### Search among crystals that contain aluminium for a given bulk modulus

This search looked for a crystal among 14 crystals that contain aluminium whose bulk modulus came to 247.7 GPa within 6.0 GPa, calculating each candidate in turn with PBEsol in the unnamed plane-wave code.

Earlier calculations had already given the formation energy of every candidate. These values were as follows.

```
candidate    structure  formation energy (eV/atom)
Al2InAsP2           Cm                     -0.4161
HfZn3Al2Ga        C2/m                     -0.1580
AlNi2           I4/mmm                     -0.4487
Al3Ni2Ag        P4/mmm                     -0.4807
Al3Ni2Ru        P4/mmm                     -0.6775
AlMoO4            Cmmm                     -2.4317
Zr4Al2CN         P-3m1                     -0.9601
Al7Ir             Cmmm                     -0.2263
ScAlN2            R-3m                     -1.6375
ScAl2Ga3As6       P31m                     -0.3993
AlCuRu            I4mm                     -0.1621
Ta2Al3Rh      P6_3/mmc                     -0.5532
TiAlRu            I4mm                     -0.5894
Al2Ga2InP5        Imm2                     -0.4231
```

The choice of candidates followed earlier results for crystals that contain aluminium, in which a higher formation energy mostly came with a lower bulk modulus.

AlCuRu was calculated first and gave 189.1 GPa. The result fell short of the target, and Zr4Al2CN, whose formation energy was -0.9601 eV/atom, was chosen for its lower formation energy. It gave 139.3 GPa. With Zr4Al2CN, the result went the wrong way despite the rule of thumb, which showed that the formation energy alone did not settle the matter. The search was continued. Since the value was below the target, the search moved to a lower formation energy with AlMoO4, at -2.4317 eV/atom, which gave 244.4 GPa. The result matched the target of 247.7 GPa within the tolerance, so this crystal was the one sought.